Selection of crystals of the CsCl type that contain silicon by lattice parameter a

The question addressed here is which of 10 crystals of the CsCl type that contain silicon has a lattice parameter a of 2.9097 Å, within 0.0200 Å. The lattice parameter a is calculated for one candidate at a time with PBEsol in GPAW 26.7.0.

The following table lists the candidates together with their mean atomic mass, which is already known.

```
candidate	mean atomic mass (u)
CoSi	44
PdSi	67
MnSi	42
OsSi	109
NiSi	43
FeSi	42
RuSi	65
SiSn	73
HfSi	103
PtSi	112
```

The choice of candidates rests on earlier findings for crystals of the CsCl type that contain silicon, according to which their mean atomic masses and lattice parameters a mostly increase together.

The first calculation concerns PtSi and yields a lattice parameter a of 3.0498 Å. Because this value is above the target, the next calculation concerns HfSi, whose mean atomic mass is lower, at 103 u. It returns 3.2571 Å. For HfSi, the result moved away from the target in spite of the rule of thumb. Evidently the mean atomic mass is not all that matters, and further candidates are considered. As the result is too high, RuSi is chosen next, its mean atomic mass of 65 u being lower. It produces 2.9148 Å. With this value the search is complete, as this crystal meets the requirement.